The question is which of 12 crystals of space group I-4 has a band gap of 1.249 eV, within 0.200 eV. The band gap is calculated for one candidate at a time with PBEsol in VASP. The mean nearest-neighbour distance of each candidate is known from earlier calculations and is listed below.

\begin{tabular}{lr}
\hline
candidate & mean nearest-neighbour distance (Å) \\
\hline
ZrHf5N8 & 2.0379 \\
Al5AsP4 & 2.3774 \\
Zr2HfSnO8 & 2.0352 \\
MgAg2SiS4 & 2.2705 \\
AlGaCdTe4 & 2.6600 \\
TlGe2SbN4 & 2.0220 \\
Mg4ZrGeO8 & 1.8845 \\
BaSrZrSnO6 & 2.1947 \\
ZnCu2GeTe4 & 2.5578 \\
Li3TlH8N4 & 1.3365 \\
BPS4 & 1.9459 \\
AlPO4 & 1.5681 \\
\hline
\end{tabular}

The choice is guided by earlier results for crystals of space group I-4. In these, crystals with a larger mean nearest-neighbour distance mostly have a smaller band gap.

I start with Mg4ZrGeO8, which gives 3.133 eV. Above target. The next choice is MgAg2SiS4, with a larger mean nearest-neighbour distance of 2.2705 Å, giving 1.720 eV. A straight line through the last two results puts the target at a mean nearest-neighbour distance of about 2.3992 Å. Of those left, Al5AsP4 comes nearest (2.3774 Å). It gives 1.411 eV. That matches the target of 1.249 eV, and the search stops after three runs.